A search among films that contain lithium for a given electron affinity

To find a crystal among 12 films that contain lithium whose electron affinity equals 3.254 eV within 0.100 eV, we calculated the electron affinity candidate by candidate using HSE06@PBE in GPAW 26.7.0. The crystal structures used in these calculations had been relaxed beforehand with PBEsol. Values of the band gap for all candidates are available from earlier calculations and are listed below.

| candidate | crystal structure | film | band gap (eV) |
|---|---|---|---|
| LiI(110) | rock salt | 8.4 Å | 4.610 |
| LiAlBr4(100) | Cmmm | 16.8 Å | 1.986 |
| LiIO3(10-10) | P6_3 | 9.4 Å | 5.269 |
| LiAlO2(001) | P4_12_12 | 9.4 Å | 5.515 |
| Li2HfF6(10-10) | P-31m | 4.3 Å | 9.447 |
| LiGaSeS(100) | Pmn2_1 | 7.8 Å | 3.121 |
| Li4NCl(11-20) | R-3m | 3.6 Å | 1.899 |
| Li2S(111) | antifluorite | 13.1 Å | 4.399 |
| LiYO2(010) | P2_1/c | 9.1 Å | 4.416 |
| Na3Li3I2Cl4(110) | P2/m | 10.4 Å | 4.210 |
| LiBeBO3(010) | P-1 | 11.9 Å | 6.307 |
| Li3Ag2I5(001) | – | 15 Å, Ag at the surface | 1.905 |

The choice of candidates was guided by earlier results for films that contain lithium, in which a larger band gap mostly goes together with a smaller electron affinity.

For the first candidate, Li2HfF6(10-10), we obtain an electron affinity of 1.027 eV.

This is below the target, so we turned to a crystal with a smaller band gap, namely LiAlO2(001) (5.515 eV), which gives 2.136 eV.

As the value lies below the target, the search continued with LiGaSeS(100), which has a smaller band gap of 3.121 eV and gives 3.480 eV.

A straight line through the last two results puts the target at a band gap of about 3.524 eV. Of the candidates left, Na3Li3I2Cl4(110) comes nearest, with 4.210 eV. It gives 2.241 eV.

The search does not yield a crystal with the desired properties. On the basis of the results already in hand and the rule that directed the choice of candidates, such a crystal would have a band gap from 3.121 eV to 4.210 eV, but none of the untried candidates lies in this range. The nearest approach to it came from LiGaSeS(100), with 3.480 eV.